Which of these 14 crystals that contain cobalt reaches a formation energy of 0.18 eV/atom? A miss of up to 0.03 eV/atom is allowed. We compute the formation energy of one candidate after another, using PET-OMat-S in UPET 0.3.1.

The table shows the mean nearest-neighbour distance for every candidate, taken from earlier calculations.

```json
[
  {"candidate": "Co3Ag", "structure": "Pmmn", "mean nearest-neighbour distance (Å)": 2.4796},
  {"candidate": "Fe4CoNi2Pt", "structure": "P4mm", "mean nearest-neighbour distance (Å)": 2.4873},
  {"candidate": "Al2CoRu", "structure": "Heusler", "mean nearest-neighbour distance (Å)": 2.5421},
  {"candidate": "Fe2CoNi4Pt", "structure": "Pmm2", "mean nearest-neighbour distance (Å)": 2.4968},
  {"candidate": "CoIrRu", "structure": "P3m1", "mean nearest-neighbour distance (Å)": 2.5827},
  {"candidate": "InFe2Co", "structure": "P4/mmm", "mean nearest-neighbour distance (Å)": 2.6335},
  {"candidate": "Fe3Co2Pd", "structure": "Cmmm", "mean nearest-neighbour distance (Å)": 2.4814},
  {"candidate": "CoCu4Ag3", "structure": "Pmm2", "mean nearest-neighbour distance (Å)": 2.6327},
  {"candidate": "Cr2Co2SiGe", "structure": "P-6m2", "mean nearest-neighbour distance (Å)": 2.3604},
  {"candidate": "Co3Ni3Sn4S4", "structure": "Cm", "mean nearest-neighbour distance (Å)": 2.3132},
  {"candidate": "FeCoSiGe", "structure": "P2_1", "mean nearest-neighbour distance (Å)": 2.3253},
  {"candidate": "Mn3Co2IrGe6", "structure": "Cmmm", "mean nearest-neighbour distance (Å)": 2.4813},
  {"candidate": "Co6Ni5Rh", "structure": "P3m1", "mean nearest-neighbour distance (Å)": 2.4676},
  {"candidate": "Hf6CoNi3Si6", "structure": "Cm", "mean nearest-neighbour distance (Å)": 2.4511}
]
```

In crystals that contain cobalt, mean nearest-neighbour distance and formation energy mostly move together. Those with a larger mean nearest-neighbour distance tend to have a higher formation energy. We choose with this in mind.

Start with Fe2CoNi4Pt. The calculated formation energy is -0.11 eV/atom. The result is below the target. We move to CoIrRu, with a larger mean nearest-neighbour distance of 2.5827 Å. Its result is 0.09 eV/atom. Drawing a straight line through the last two results suggests a mean nearest-neighbour distance of about 2.6214 Å. Next is CoCu4Ag3, which comes nearest with 2.6327 Å. It returns 0.20 eV/atom. This crystal meets the target of 0.18 eV/atom. The search is complete.